# Which of the crystals of space group Cm reaches the wanted shear modulus

Among 9 crystals of space group Cm, one with a shear modulus of 29 GPa (tolerance 3 GPa) is wanted. Candidates are calculated singly with MACE-MPA-0 in MACE. Previous calculations provide the volume per atom of every candidate, as listed below.

| candidate | volume per atom (Å³) |
|---|---|
| NiRh2Te4 | 22.092 |
| AlGa3In2As5P | 25.080 |
| YAl3P2N2 | 16.824 |
| In5Sb2P3 | 29.997 |
| Al4GaInN6 | 11.625 |
| Si3Sn2C5 | 12.609 |
| Ge13C3 | 18.443 |
| Al2Ga4SbP5 | 22.133 |
| In6AsP5 | 26.972 |

Previous results for crystals of space group Cm show volume per atom and shear modulus moving in opposite directions in most cases, with a larger volume per atom usually paired with a lower shear modulus. This guides the selection.

1. Starting with In6AsP5, we obtain a shear modulus of 18 GPa.
2. Since the value is too low, we choose AlGa3In2As5P, whose volume per atom is smaller at 25.080 Å³. The result is 29 GPa.

The search ends with AlGa3In2As5P, at 29 GPa against a target of 29 GPa, after two runs.